The aim here is to find the biaxial strain in the (11-20) plane at which Si2Ge (P3m1) attains a mean nearest-neighbour distance of 2.3598 Å, to within 0.0020 Å. The answer comes from calculations with PET-OMAD-S, run in UPET. Within this study, a crystal can be computed at -2.4, -1.6, -0.8 and 0 % only.

Starting at 0 % gives a value of 2.3718 Å.

It is well established that stretching a crystal usually moves its atoms apart. As the current result was too high, the setting -1.6 % was the sensible next choice, and it returned 2.3471 Å.

A straight line through the last two runs reaches the target at about -0.78 %. The nearest available setting is -0.8 %, which gives 2.3590 Å.

The value is acceptably close to 2.3598 Å, and no further runs are required.